### Density of H2C6S2I2O (P-1) as a function of pressure

We look for the pressure at which H2C6S2I2O (P-1) has a density of 3.08 g/cm³, within 0.03 g/cm³. The runs use r2SCAN+D3(BJ) in the unnamed code. Runs can be carried out at 0, 1.5, 3 and 4.5 GPa and at no other setting.

The first run, at 3 GPa, gives 3.55 g/cm³.

The last result is too high, and pressure raises the density. Accordingly, 1.5 GPa is tried next. It yields 3.37 g/cm³.

From the last two runs, a straight line puts the target near -0.9 GPa. Taking the closest setting, 0 GPa, gives 3.09 g/cm³.

The result lies within the tolerance, and the search stops here, after three runs.